Finding the pressure at which Ti (hcp) has the required elastic constant C11

This section looks for the pressure at which the elastic constant C11 of Ti (hcp) is 230 GPa, within 2 GPa. All runs use PBEsol in VASP 6.6.1. Calculations can be carried out only at the following settings: 0, 5, 10 and 15 GPa.

At 0 GPa, the first run gives 179 GPa. Because the opening run used the extreme setting and fell short of the target, the remaining options all lie on one side of it. Next in line is 10 GPa, with a result of 215 GPa. The last two runs, joined by a straight line, put the target near 14.2 GPa. 15 GPa is the closest available setting and gives 229 GPa. The search is complete, since this value is within the tolerance.